Among 13 films with (110) faces that contain gold, one with a work function of 2.87 eV ± 0.04 eV is sought. Each candidate is calculated in turn, using PBEsol in Quantum ESPRESSO 7.5. The table below lists the mean nearest-neighbour distance of every candidate, taken from earlier calculations.

<table>
<tr><th>candidate</th><th>crystal structure</th><th>film</th><th>mean nearest-neighbour distance (Å)</th></tr>
<tr><td>YAuPb(110)</td><td>half-Heusler</td><td>7.1 Å</td><td>2.90</td></tr>
<tr><td>TiAu2(110)</td><td>I4/mmm</td><td>12.1 Å</td><td>2.75</td></tr>
<tr><td>Mg2CdAu(110)</td><td>Heusler</td><td>9.4 Å</td><td>2.82</td></tr>
<tr><td>Au7Pd2(110)</td><td>–</td><td>13 Å, Pd at the surface</td><td>2.74</td></tr>
<tr><td>ZrAgAu(110)</td><td>–</td><td>10 Å, Ag at the surface</td><td>2.87</td></tr>
<tr><td>Ti2CuAu(110)</td><td>P4mm</td><td>6.8 Å</td><td>2.59</td></tr>
<tr><td>Ag2Au7(110)</td><td>–</td><td>13 Å, Ag at the surface</td><td>2.82</td></tr>
<tr><td>MnAu4(110)</td><td>I4/m</td><td>4.6 Å</td><td>2.68</td></tr>
<tr><td>LaAu(110)</td><td>CsCl type</td><td>15.8 Å</td><td>3.08</td></tr>
<tr><td>VZn2Au(110)</td><td>P4/mmm</td><td>7.7 Å</td><td>2.62</td></tr>
<tr><td>AuSn4(110)</td><td>Ccce</td><td>8.5 Å</td><td>2.79</td></tr>
<tr><td>Au(110)</td><td>–</td><td>13 Å, Au at the surface</td><td>2.82</td></tr>
<tr><td>ZrAuPd(110)</td><td>–</td><td>10 Å, Pd at the surface</td><td>2.72</td></tr>
</table>

For films with (110) faces that contain gold, earlier results indicate that work functions mostly fall as mean nearest-neighbour distances rise. Candidates are chosen accordingly.

1. First candidate: Mg2CdAu(110). Its work function is 4.12 eV.
2. A candidate with a larger mean nearest-neighbour distance should bring the value down. The next one is LaAu(110), whose mean nearest-neighbour distance is 3.08 Å, and it gives 2.86 eV.

This is the crystal that was sought. The search ends.